# Locating a desired lattice parameter a among crystals with the zinc-blende structure

The question here is which of 15 crystals with the zinc-blende structure has a lattice parameter a of 5.0808 Å, within 0.0700 Å. I calculated the lattice parameter a for one candidate at a time with WC in SIESTA 5.4.2. The candidates and their known mean atomic masses are as follows.

| candidate | mean atomic mass (u) |
|---|---|
| RbO | 50.73 |
| GaSb | 95.74 |
| GeSn | 95.67 |
| ScN | 29.48 |
| SiGe | 50.36 |
| CdS | 72.23 |
| ZnO | 40.69 |
| HgSe | 139.78 |
| InSb | 118.29 |
| AlP | 28.98 |
| CdO | 64.20 |
| SnC | 65.36 |
| AlN | 20.49 |
| GeC | 42.32 |
| SiC | 20.05 |

The choice was guided by earlier results for crystals with the zinc-blende structure, in which a higher mean atomic mass mostly came with a larger lattice parameter a.

A first calculation for ZnO gave 4.5562 Å.

With the result too low, a higher mean atomic mass was called for, and SnC (65.36 u) came next, giving 5.0796 Å.

This crystal is the one that was sought, and the search ended after two runs.